To find which of 10 crystals that contain yttrium reaches a formation energy of -3.3879 eV/atom (within 0.1000 eV/atom), I ran PBEsol in VASP on one candidate after another.

For each candidate, the mean nearest-neighbour distance is known from earlier calculations and is shown below.

```
candidate     structure  mean nearest-neighbour distance (Å)
Y3SiGeF            Pmm2                               2.5810
LuYAl2O6          I-42m                               1.9487
Y2O3               Ia-3                               2.2403
Y2InN3            P-3m1                               2.3839
YGa2InO6            R32                               2.0013
Y6FeCu3             P-6                               2.7745
NaYNi4Si2         P-6m2                               2.4341
YSbSe3               Cc                               2.6932
YRuBi      half-Heusler                               2.8468
YAlInAs3           I4mm                               2.6906
```

I chose the next candidate using a trend from earlier results: for crystals that contain yttrium, a larger mean nearest-neighbour distance mostly means a higher formation energy. For Y2InN3, my first candidate, the formation energy is -1.2210 eV/atom. This is too high, so a crystal with a smaller mean nearest-neighbour distance is next: LuYAl2O6, with 1.9487 Å. It gives -3.4221 eV/atom. This is the one, and the search ends here.